Here's the question. At what pressure does the band gap of Zr2TiO6 (P-3m1) reach 1.985 eV, within 0.005 eV? We answer it with PBE calculations in VASP. We can't pick any setting we like. We can run at 0, 3, 6 and 12 GPa, and only there.

We start at 0 GPa. That gives 1.893 eV. Too low at the extreme setting. So we can drop that end and look only the other way. 3 GPa is next. The result is 1.918 eV. A linear estimate from the last two runs says about 11.0 GPa. Closest available is 12 GPa. It gives 1.988 eV. Target met. At 12 GPa the result is 1.988 eV, after three runs in total.